Which biaxial strain in the (001) plane brings the mean nearest-neighbour distance of Si4GeSn3 (Cmm2) to 2.480 Å, within 0.001 Å, was established by successive revTPSS calculations with VASP. Only the settings -0.8, 0, +0.8 and +1.6 % can be examined, as the runs are restricted to these values.

A first run at 0 % produces 2.488 Å. Because stretching a crystal usually moves its atoms apart, a result that is too high points to the side of the range where -0.8 % lies, and the run at that setting gave 2.480 Å. That result falls within the tolerance, which brought the search to an end.